## Films that contain nitrogen screened by band gap

Out of 9 films that contain nitrogen, one with a band gap of 2.519 eV is sought, within 0.100 eV. Each candidate is calculated in turn with PBEsol in VASP. The table below gives the mean nearest-neighbour distance of every candidate, taken from earlier calculations.

| candidate | crystal structure | film | mean nearest-neighbour distance (Å) |
|---|---|---|---|
| YWN3(001) | C2/c | 8.7 Å | 1.92 |
| Li4PC2N3(110) | Amm2 | 4.0 Å | 1.57 |
| CeHfN2(110) | P4/mmm | 4.8 Å | 2.23 |
| TiRuMo2N2(100) | Imm2 | 8.3 Å | 2.04 |
| SiN2(001) | Pa-3 | 4.4 Å | 1.58 |
| RbC2N3(100) | Pbcm | 8.6 Å | 1.49 |
| ScAl3N4(010) | Cm | 6.4 Å | 1.85 |
| MgSiN2(110) | – | 10 Å, Mg at the surface | 1.80 |
| ZrHfTiN3(010) | Imm2 | 8.9 Å | 2.13 |

The search relies on a trend seen in earlier results for films that contain nitrogen. Those with a larger mean nearest-neighbour distance mostly have a smaller band gap. The search starts with SiN2(001), which gives 2.898 eV. That is too high, so the next candidate has a larger mean nearest-neighbour distance: MgSiN2(110), with 1.80 Å. It gives 2.632 eV. The last two results, on a straight line, point to a mean nearest-neighbour distance of about 1.89 Å. Among those left, YWN3(001) is closest with 1.92 Å. Its result is 1.589 eV. By a linear estimate from the last two results, the target lies near a mean nearest-neighbour distance of 1.81 Å. The closest candidate left is ScAl3N4(010) (1.85 Å). It gives 2.547 eV. This crystal meets the target, which ends the search after four runs.